To locate the biaxial strain in the (100) plane that brings the volume per atom of Si7Ge (Amm2) to 20.52 Å³ (tolerance 0.03 Å³), we carried out a series of PBEsol calculations with VASP. Calculations are available only at the following settings: -1, -0.5, 0, +0.5 and +1 %.

An initial calculation at 0 % yields 20.35 Å³. Because stretching a crystal usually gives it more volume, a value that is too low indicates on which side the target lies. The next run was therefore made at +0.5 % and yielded 20.50 Å³. The tolerance is thus satisfied, and the search terminates after two runs.